This section searches 12 crystals of three elements for one whose formation energy is −1.8941 eV/atom, within 0.0700 eV/atom. Each candidate is calculated in turn with PBEsol in VASP.

The following table lists the mean nearest-neighbour distance of each candidate, taken from earlier calculations.

```
candidate,mean nearest-neighbour distance (Å)
Ta2AsP (Amm2),2.53
Si5Ge5Sn2 (P3m1),2.44
InNiAu (P6_3/mmc),2.66
ZnGeTe3 (Pm),2.72
Fe7CoPt8 (Cmmm),2.65
Ga3InAs4 (P-43m),2.48
NbW2Si6 (C222),2.54
Ti3CN2 (P-3m1),2.11
AlGaSe3 (C2/m),2.43
Na2GeO3 (Cmc2_1),1.93
InCuPb2 (P4/mmm),3.19
SrMg2Sb2 (P-3m1),2.96
```

The search is guided by earlier results for crystals of three elements, in which those with a larger mean nearest-neighbour distance mostly also have a higher formation energy. The search starts with InNiAu, which gives a formation energy of −0.1120 eV/atom. This is too high, so a crystal with a smaller mean nearest-neighbour distance is next: Na2GeO3, whose mean nearest-neighbour distance is 1.93 Å. It gives −1.8509 eV/atom. This crystal is the one that was looked for, and the search ends after two runs.